This study searches among 12 crystals of space group Imm2 for one with a minimum direct gap of 1.8 eV, to within 0.1 eV, calculating candidates one by one with HSE06@PBE in GPAW 26.7.0. Structural relaxation was carried out in advance with PBEsol, and the values were calculated for those structures.

The following table lists the candidates together with their known mean atomic mass.

| candidate | mean atomic mass (u) |
|---|---|
| Al2InAs3 | 65.6 |
| Al2Ga3As5 | 63.8 |
| Al3AsP2 | 36.3 |
| Ga3SbAsP | 72.8 |
| ZrSiO4 | 30.6 |
| Al5AsP4 | 33.4 |
| Si9Ge | 32.5 |
| Al2Ga3Sb3P2 | 69.0 |
| ZrSi2GeO8 | 29.0 |
| AlGa2Sb3 | 88.6 |
| Al2GaP2N | 33.3 |
| Al2GaSb3 | 81.5 |

In earlier results for crystals of space group Imm2, candidates with a higher mean atomic mass have mostly had a smaller minimum direct gap. This is used here to narrow the choice.

The first calculation, for Al3AsP2, yields a minimum direct gap of 2.3 eV. The value is above the target. The next candidate therefore has a higher mean atomic mass: Al2Ga3As5, at 63.8 u, gives 1.8 eV. This crystal is therefore the one that was looked for, and the search ends here.